This search looked for the biaxial strain in the (0001) plane that brought the volume per atom of In4Te2SeS (P3m1) to 31.23 Å³, within 0.06 Å³, using vdW-DF-C09 calculations in SIESTA. Only -1.5, -0.75, 0, +0.75 and +1.5 % were available as settings for the runs.

The first calculation was done at 0 % and gave 31.52 Å³. The last value was too high. The next setting, -1.5 %, was taken from the side indicated by the fact that stretching a crystal usually gives it more volume, and the run gave 30.97 Å³. The straight line through the two latest points met the target at about -0.79 %. At -0.75 %, the nearest available setting, the result was 31.24 Å³. This met the target within the tolerance. In all, three runs were made.